The task is to find, among 8 crystals that contain carbon, one whose minimum direct gap is 2.81 eV to within 0.05 eV. Each candidate is calculated in turn with optB88-vdW in CP2K. These calculations start from structures that had already been relaxed with HSE06+D3. The table below lists the candidates with their mean atomic mass, which is already known.

```
candidate	structure	mean atomic mass (u)
FeC5O5	C2/c	17.8
TeH4CN2	Pnma	21.5
RuC3Br2O3	C2/m	38.3
H2SeC4N	P2_1/c	17.9
H4CSN2	Pmc2_1	9.5
H4SeCN2	Pmc2_1	15.4
H4CN2O	Pnma	7.5
PH2SeC8F3	P-1	17.7
```

We can be guided by a trend seen before in crystals that contain carbon: those with a higher mean atomic mass mostly have a smaller minimum direct gap.

For the first candidate, H4CN2O, we obtain a minimum direct gap of 5.28 eV. We are above the target, so we move to TeH4CN2, with a higher mean atomic mass of 21.5 u. Its result is 2.78 eV. We have found the crystal we were looking for, which ends the search.